Here the aim is to adjust the biaxial strain in the (001) plane until the volume per atom of Si5Ge (I-4m2) comes within 0.020 Å³ of 20.385 Å³. Each run is a calculation with SevenNet-0 in SevenNet 0.13.0. Only the settings -2.25, -1.5, -0.75 and 0 % are available for the calculations.

Our starting point is 0 %, which gives 20.890 Å³. The value so far is too high. We know that stretching a crystal usually gives it more volume, so the next setting to try is -1.5 %. It gives 20.560 Å³.

A linear estimate from the last two runs places the target near -2.30 %. The closest setting we can use is -2.25 %, and there the result is 20.399 Å³. With this result the target is met within the tolerance. In total the search required three runs.